This section looks among 13 crystals that contain sodium for one whose formation energy lies within 0.100 eV/atom of -0.864 eV/atom. Each candidate was calculated in turn with MACE-MPA-0 in MACE.

The table below lists the volume per atom of each candidate, taken from earlier calculations.

```
candidate	structure	volume per atom (Å³)
CsNa2Bi	Heusler	35.42
Na2WSe4	P-62m	23.82
Na2Li2TaNb3O12	R3	11.90
NaLiSb2Se4	Pmm2	25.48
NaYC2O6	C2	12.51
NaLaZr2O6	P4/mmm	14.37
Na2CdSn	P6_3/mmc	27.57
NaLiAl2S4	C222_1	22.33
NaTi2SbC	P4/mmm	17.02
Na6SbPS8	P-4	23.07
Na2NbBiO6	R-3	13.09
Na2GeSnO4	P-6m2	14.71
Na2Li2SO	R3m	15.99
```

For crystals that contain sodium, earlier results indicate that the formation energy is mostly higher where the volume per atom is larger. I chose the candidates accordingly.

A first calculation for NaYC2O6 gave -2.285 eV/atom.

As the result was below the target, the next candidate needed a larger volume per atom. Na6SbPS8, with 23.07 Å³, gave -0.838 eV/atom.

Its value matches the target of -0.864 eV/atom within the tolerance, so this is the crystal I was looking for.